The question is which of 10 crystals that contain oxygen has a volume per atom of 14.362 Å³, within 0.200 Å³. I calculated candidates one at a time using SevenNet-0 in SevenNet 0.13.0. The candidates, with their known mean atomic mass:

\begin{tabular}{lrr}
\hline
candidate & structure & mean atomic mass (u) \\
\hline
Cu3O4 & Fd-3m & 36 \\
Pb2TeO & R-3m & 139 \\
BaSc2HfO6 & P4/mmm & 50 \\
BaSn2PbO6 & P4\_2/mcm & 68 \\
ZrHfCO & P4/mmm & 74 \\
Ba2TlReO6 & Fm-3m & 76 \\
LaY5Nb2O14 & C2/m & 45 \\
NaLaHfPbO6 & F-43m & 64 \\
Mg4ScAlO7 & P6\_3/mmc & 22 \\
CaCd2PbO4 & P4/mmm & 67 \\
\hline
\end{tabular}

In earlier results for crystals that contain oxygen, the volume per atom is mostly larger when the mean atomic mass is higher. This trend guides the choice.

For Cu3O4, the first one I calculated, the volume per atom is 10.291 Å³.

That is too low, so next is a crystal with a higher mean atomic mass: NaLaHfPbO6, with 64 u. It gives 14.531 Å³.

This is the crystal I was looking for, so the search ends here.